# Finding the biaxial strain in the (111) plane at which NbC (rock salt) has the desired density

The aim is to find the biaxial strain in the (111) plane at which the density of NbC (rock salt) comes to 8.38 g/cm³, within 0.02 g/cm³. Calculations with PBEsol in VASP 6.6.1 are used for this. Only the settings -4.5, -3, -1.5 and 0 % are available for runs.

The search begins at -3 %, with a result of 8.22 g/cm³.

The value obtained is too low. Physically, stretching a crystal usually lowers its density. The search accordingly proceeds to -4.5 %, with a result of 8.39 g/cm³. This is within the tolerance, and the search ends here.